Among 12 crystals of space group Imm2, one with a band gap on the k-point mesh of 0.40 eV, within 0.07 eV, was sought. Candidates were calculated one after another with PBE+U, using VASP 6.6.1. Zero stands for any gap under 0.1 eV.

The following table lists the formation energy of every candidate, as obtained in earlier calculations.

| candidate | formation energy (eV/atom) |
|---|---|
| Li3GdHo2Pb3 | -0.459 |
| Ca3EuBi16 | -0.285 |
| VZnFe4O8 | -1.792 |
| KNaFe2F7 | -2.837 |
| RbCrGaO4 | -2.089 |
| TaMn2RuO8 | -2.188 |
| Nb2VFeO8 | -2.654 |
| MnCr4FeO8 | -2.252 |
| Cs2Cr2P2O7 | -2.106 |
| EuSi4Ge2C8 | 0.347 |
| EuTiCo11 | -0.022 |
| Ni2W2Pb4O13 | -1.653 |

The search was guided by a trend seen earlier for crystals of space group Imm2: where the formation energy was higher, the band gap on the k-point mesh was mostly smaller.

1. The first candidate was Ca3EuBi16, whose band gap on the k-point mesh came out as 0.00 eV.
2. The value lay below the target, so Li3GdHo2Pb3, with a lower formation energy (-0.459 eV/atom), followed. It gave 0.00 eV.
3. The result was too low, so a crystal with a lower formation energy was taken next: Ni2W2Pb4O13, whose formation energy is -1.653 eV/atom. It gave 0.00 eV.
4. A candidate with a lower formation energy was needed because the result was too low. TaMn2RuO8, with -2.188 eV/atom, gave 0.37 eV.

This was the crystal sought, and the search ended after four runs.